Among 10 crystals of space group Pm-3, we search for one with a lattice parameter a of 5.95 Å within 0.04 Å, calculating each candidate separately with PBE in VASP 6.6.1. Below, the table lists the mean atomic mass of each candidate, which is already known.

```
candidate  mean atomic mass (u)
V6AlSb                     56.8
Ti6ZnNi                    51.4
GaMo6Bi                   106.8
Cr6GaPb                    73.6
GaMo6Sb                    95.9
CoIrMo6                   103.4
BaMgPt6O8                  91.3
GaMo6P                     84.5
Lu6InAu                   170.2
GaMo6As                    90.0
```

Earlier results for crystals of space group Pm-3 show that those with a higher mean atomic mass mostly have a larger lattice parameter a. This was used to guide the choice of the next candidate.

The first candidate is GaMo6P, and its lattice parameter a comes out as 4.92 Å.

The value lies below the target. The next candidate, Lu6InAu, has a higher mean atomic mass of 170.2 u and gives 5.92 Å.

This crystal meets the target within the tolerance, which ended the search after two runs.